Matching a wanted effective hole mass among crystals of space group P-4m2

We have 15 crystals of space group P-4m2 and want one with an effective hole mass of 0.641 mₑ, allowing 0.050 mₑ. Calculations with PBE in FLEUR are made for one candidate at a time. We did not relax the structures with the same method: that step had already been done with PBEsol. We start from values of minimum direct gap that were already calculated for every candidate:

| candidate | minimum direct gap (eV) |
|---|---|
| KTiCuN2 | 1.3 |
| GaAlN2 | 2.9 |
| B2PN | 0.4 |
| TiSi3C4 | 1.4 |
| ZnBeS2 | 3.2 |
| Al2Ga2SbAs3 | 0.7 |
| ScInN2 | 2.0 |
| Si7Ge8Sn | 0.3 |
| ZnHgS2 | 0.6 |
| ScNbO4 | 2.2 |
| CsTiCuN2 | 1.0 |
| GeSiC2 | 1.9 |
| CdHgS2 | 0.3 |
| GaInN2 | 0.4 |
| NaMgCuTe2 | 1.1 |

A useful guide comes from earlier results for crystals of space group P-4m2. Those with a larger minimum direct gap mostly have a larger effective hole mass, so we pick candidates with this in mind.

Starting with CdHgS2, we obtain 0.119 mₑ. This is too low, so we turn to a crystal with a larger minimum direct gap: TiSi3C4, whose minimum direct gap is 1.4 eV. It gives 0.667 mₑ. That is close enough to the target of 0.641 mₑ, so this crystal is our answer.